**Tuning the lattice parameter a of Te (Pm-3m) by share of Te replaced by Se**

At which share of Te replaced by Se does the lattice parameter a of Te (Pm-3m) come to 3.14 Å, within 0.02 Å? We answer this with PBEsol calculations in VASP. Runs are available at 0, 25, 62.5, 75 and 100 % and at no other setting.

At 62.5 %, the first calculation yields 2.93 Å. Too low so far. Lacking a direction from a single run, we calculate at 100 % and obtain 2.79 Å. A straight line through the two latest points meets the target near 6 %. At 0 %, the closest available setting, we obtain 3.15 Å. The run at 0 % gives 3.15 Å, which meets the target of 3.14 Å. The search takes three runs.

All runs described so far appear below, listed in the order of execution.

```
share replaced (%)  a (Å)
62.5                 2.93
100                  2.79
0                    3.15
```